## Target change in volume per atom for MgGeN2 (P3m1): a search over the pressure

The aim here is to find the pressure that gives MgGeN2 (P3m1) a change in volume per atom of -1.292 % within 0.200 %. All calculations were done with PBEsol in GPAW. Only 2, 4, 6 and 8 GPa can be used as settings.

At 8 GPa, the first calculation yields -4.944 %. The value from the first run, taken at an end of the range, was too low. The settings left to try all lie on the same side of it. Of these, 4 GPa is next, with a result of -2.644 %. A linear estimate from the last two points gives about 1.6 GPa, so I chose the nearest available setting, 2 GPa. This yields -1.372 %. This falls within the tolerance, which ends the search after three runs.